Search over the strain along the line at right angles to a shortest lattice vector under uniaxial stress for a specified ionisation energy in ZrHfO4 (single layer)

At what strain along the line at right angles to a shortest lattice vector under uniaxial stress does the ionisation energy of ZrHfO4 (single layer) reach 9.01 eV, to within 0.01 eV? This is answered with a series of HSE06@PBE calculations in GPAW. The geometries used here were obtained from an earlier relaxation with PBEsol. Only the settings -1, 0, +1 and +2 % are available for runs in this workflow.

The search begins with a run at -1 %. The result is 9.10 eV. The first run used a setting at the end of the available range, and its result was too high. Only settings on one side therefore remain, and the next to try is +1 %, which gives 9.01 eV. The result is close enough to 9.01 eV, and the search stops here after two runs.